**Tuning the density of Li2S (antifluorite) by share of S replaced by O**

This section finds the share of S replaced by O at which the density of Li2S (antifluorite) comes to 1.840 g/cm³, within 0.020 g/cm³, using calculations with optB88-vdW in SIESTA 5.4.2. Calculations are available only at 0, 25, 50, 75 and 100 %.

The search begins at 0 %, which gives 1.611 g/cm³. At the first setting, which lies at the edge of the range, the value was too low. The search continues on the only side left, with 25 %, and the result is 1.671 g/cm³. A linear estimate from the two latest runs gives about 95 %. Running at 100 %, the closest available setting, yields 1.942 g/cm³. On a straight line through the last two runs, the target falls at roughly 72 %. The next run is therefore at 75 %, which gives 1.829 g/cm³. Since the value is now within the tolerance, no further runs are needed. The search took four runs in all.